Using LAMMPS 22 Jul 2025 with Stillinger-Weber, we determined which biaxial strain in the (001) plane brings the volume per atom of Hg6Te3SeS2 (Cm) to 29.9 Å³, allowing a deviation of 0.1 Å³. Runs are available at -2, -1, 0, +1 and +2 % and at no other settings.

The initial setting of 0 % results in 29.6 Å³. The current value is too low. As stretching a crystal usually gives it more volume, the appropriate next setting is +2 %, and this yields 30.1 Å³. The last two values, joined by a straight line, point to about +1.2 %. Since +1 % is the closest available setting, it was used next and gives 29.9 Å³. With the target of 29.9 Å³ now matched within the tolerance, the search ends after three runs.

The runs discussed in this section are tabulated below in order of execution.

```
strain (%)  volume per atom (Å³)
0                           29.6
2                           30.1
1                           29.9
```